Among 10 crystals of space group P-4m2, a crystal is sought with a maximum atomic spin moment of 4.19 μB, within a tolerance of 0.10 μB. The maximum atomic spin moment of each candidate is calculated in turn with PBE, using VASP. The candidates, together with their mean nearest-neighbour distances from earlier calculations, are listed below.

```
candidate,mean nearest-neighbour distance (Å)
Mn2Co3Pd3,2.594
Fe2Ni3Pt3,2.606
HfMoSe4,2.683
Hf2TiTaO8,2.022
MgMnTe2,2.747
RbScFeN2,2.289
VGeSnC,2.242
Mn3IrC,2.069
Fe2Co3Pd3,2.583
Sc3V3Tl2C2,2.308
```

Earlier results for crystals of space group P-4m2 show that those with a larger mean nearest-neighbour distance mostly have a larger maximum atomic spin moment, and this guides the choice of candidates.

The search begins with Mn3IrC, whose maximum atomic spin moment is calculated to be 2.29 μB.

The result lies below the target. A candidate with a larger mean nearest-neighbour distance is therefore selected, namely Fe2Co3Pd3, at 2.583 Å, and its calculation yields 3.06 μB.

Since the value falls short of the target, the next candidate should have a larger mean nearest-neighbour distance. The choice falls on MgMnTe2 (2.747 Å), which gives 4.16 μB.

This crystal thus satisfies the criterion, and the search ends here.